The biaxial strain in the (001) plane at which the band gap of Ge2SiN4 (Cc) reaches 2.5 eV within 0.1 eV is sought. It is determined by PBE calculations with SIESTA. The crystal structures were relaxed with PBEsol before these calculations. The settings available for runs are limited to -2.4, -1.2, 0, +1.2 and +2.4 %.

A first run is made at 0 %, giving 2.8 eV.

Since the result is too high and one run does not show the direction, -2.4 % is tried next. The result is 3.1 eV.

The linear estimate based on the last two runs is +2.4 %. Taking the nearest available setting, +2.4 %, yields 2.2 eV.

Linear estimation from the last two runs gives about +0.8 %. The run is made at +1.2 %, the closest available, with the result 2.5 eV.

This result lies within the tolerance of the target value, so no further runs were made.